**Screening films that contain fluorine by minimum direct gap**

Here I try to find, out of 9 films that contain fluorine, one whose minimum direct gap is 7.2 eV within 0.2 eV. Each candidate is calculated separately with r2SCAN in VASP.

For each candidate, the mean nearest-neighbour distance is available from earlier calculations:

```
candidate,crystal structure,film,mean nearest-neighbour distance (Å)
SrAgSF(100),P4/nmm,4.0 Å,2.458
MgF2(101),rutile,10.3 Å,1.943
CsSbF6(11-20),R-3,3.8 Å,2.039
PbClF(11-20),P6_3/mmc,4.3 Å,2.448
NaBiF4(11-20),R-3m,4.0 Å,2.197
CaF2(010),Pmc2_1,4.2 Å,2.193
CsKF2(110),P4/mmm,11.4 Å,2.739
LaSeF(11-20),P6_3/mmc,8.4 Å,2.573
NaMgF3(001),Pnma,10.7 Å,2.010
```

Among films that contain fluorine, those with a larger mean nearest-neighbour distance have mostly shown a smaller minimum direct gap in earlier results. I relied on this when selecting candidates. For CsSbF6(11-20), the first candidate, I get 6.5 eV. That is too low, so I take a crystal with a smaller mean nearest-neighbour distance next: MgF2(101), with 1.943 Å. It gives 7.1 eV. So this crystal is the one I was looking for, found after two runs.